Calculations with CHGNet 0.3.0, run in the chgnet package, were set up to find the biaxial strain in the (100) plane at which the volume per atom of Na2BrF (Pmmn) reached 20.227 Å³, give or take 0.040 Å³. Only a fixed set of settings was available for the simulations: -2.4, -1.6, -0.8 and 0 %.

A first calculation at -0.8 % yielded 20.300 Å³. The value so far was too high. Since stretching a crystal usually gives it more volume, the next run used -2.4 %, which gave 19.935 Å³.

The target was bracketed by -2.4 % and -0.8 %. A run at -1.6 %, in between, gave 20.119 Å³. No setting hit the mark. The neighbours -1.6 % and -0.8 % bracketed 20.227 Å³, yet both missed by more than the tolerance allowed. Of the two, -0.8 % came closest, with 20.300 Å³, and a straight line through both results crossed the target near -1.12 %.

The following table gathers the runs described so far, from first to last.

```json
[
  {"strain (%)": -0.8, "volume per atom (Å³)": 20.300},
  {"strain (%)": -2.4, "volume per atom (Å³)": 19.935},
  {"strain (%)": -1.6, "volume per atom (Å³)": 20.119}
]
```